Mean nearest-neighbour distance of NiCuS2 (P3m1) as a function of share of S replaced by Se

Which share of S replaced by Se brings the mean nearest-neighbour distance of NiCuS2 (P3m1) to 2.1804 Å? We accept results within 0.0080 Å. Each run is done with the unnamed code at the r2SCAN level. Only the settings 0, 16.7, 50, 83.3 and 100 % are available for runs.

The search begins at 50 %, with a result of 2.2557 Å.

The result lies above the target. A second run at 100 % should show the direction. It gives 2.3375 Å.

A straight line through the last two runs reaches the target at about 4 %. The nearest available setting is 0 %, which gives 2.1820 Å.

This matches 2.1804 Å within the tolerance. No further runs are needed.